Search among crystals with the rutile structure for a target lattice parameter a

PBE calculations in VASP 6.6.1 are run one candidate at a time to find which of 9 crystals with the rutile structure has a lattice parameter a of 4.95 Å, within 0.02 Å. For every candidate, the mean atomic mass is known in advance:

```
candidate	mean atomic mass (u)
IrS2	85.45
SnO2	50.24
RuS2	55.06
CeO2	57.37
IrSe2	116.72
Zr2N	65.48
PdO2	46.14
CdF2	50.14
Ti2N	36.58
```

Guiding the choice here is a trend from earlier results for crystals with the rutile structure, in which a higher mean atomic mass mostly comes with a larger lattice parameter a. The first candidate is RuS2, with a lattice parameter a of 5.36 Å. Ti2N follows, as its mean atomic mass of 36.58 u is lower and the last result was too high. The result is 4.95 Å. This matches the target of 4.95 Å within the tolerance, and after two runs the crystal sought has been found.